At what pressure does the band gap of GaAs (zinc blende) reach 2.46 eV, within 0.02 eV? Calculations with PBE0@PBE in GPAW answer this. PBEsol was used for the preceding structure relaxation. The settings that can be computed are 0, 2, 4 and 8 GPa.

Starting at 0 GPa gives a value of 1.94 eV. An extreme setting was tried first. The value it gave was too low. Only one direction is left open. With 4 GPa, the value is 2.40 eV. Still short of the target, though the last step helped. The search goes on to 8 GPa. There the value is 2.51 eV. The target of 2.46 eV is bracketed by 4 GPa and 8 GPa. These are adjacent settings. Neither result lies within the tolerance. 8 GPa gives the closest value, 2.51 eV. On a straight line between the two, the target is reached at about 6.2 GPa.